Which of 15 crystals of space group I4/mmm reaches a volume per atom of 19.094 Å³, within 0.500 Å³? To answer this, I computed the volume per atom of one candidate at a time with r2SCAN in VASP. The mean atomic mass of each candidate is already known and is listed in the table below.

| candidate | mean atomic mass (u) |
|---|---|
| Sr2MnO4 | 42.02 |
| Sr2CrO4 | 41.60 |
| CoNi2Si6 | 38.31 |
| AlO | 21.49 |
| Pb4CI4 | 149.82 |
| CaIr2As2 | 114.87 |
| PdPb3O4 | 99.00 |
| Ba2GaFeO4F2 | 50.22 |
| Au2Pd10SeS | 112.08 |
| NaGa2 | 54.15 |
| CaS2 | 34.73 |
| Ba2HgH6 | 53.48 |
| Eu4As2O | 110.53 |
| Ba3PtO4 | 83.88 |
| Zr2Pb3O7 | 76.34 |

For crystals of space group I4/mmm, previous results indicate that the volume per atom is mostly larger when the mean atomic mass is higher. This guided my selection. My first calculation was for AlO, giving 12.728 Å³. This is too low, so I turned to a crystal with a higher mean atomic mass: NaGa2, whose mean atomic mass is 54.15 u. It gave 19.518 Å³. This agrees with 19.094 Å³ within the tolerance, so no further candidates needed to be examined.